# Which share of Ta replaced by Mo yields the wanted mean nearest-neighbour distance in TaC (rock salt)

At what share of Ta replaced by Mo does the mean nearest-neighbour distance of TaC (rock salt) reach 2.215 Å, within 0.003 Å? Calculations with LDA in VASP answer this. Only 0, 25, 50, 75 and 100 % are open to calculation.

The first setting tried is 25 %. It yields 2.199 Å.

This is too low. With a single run the direction is unknown, so we test 50 % and get 2.185 Å.

The step went the wrong way. A run at 0 %, on the opposite side, gives 2.213 Å.

That is within the tolerance, so no further run is needed. Total: three runs.